At which share of In replaced by Al does the density of In3AsP2 (Cm) equal 4.41 g/cm³, within 0.20 g/cm³? GFN1-xTB calculations in tblite 0.8.0 are used to answer this. Runs are available at 0, 66.7, 83.3 and 100 % and at no intermediate or further settings.

The first run, at 0 %, gives 4.93 g/cm³. The first run used a setting at one end of the available range, and the result was too high. Only settings on one side are therefore left, and 83.3 % was run next. It gave 3.26 g/cm³. The target falls between the values at 0 % and 83.3 %. The intermediate setting 66.7 % gives 3.70 g/cm³. The target of 4.41 g/cm³ lies between the results for 0 % and 66.7 %, which are neighbouring settings, but neither result is within the tolerance. The closest is 0 %, with 4.93 g/cm³. A straight line between the two results reaches the target at about 28 %.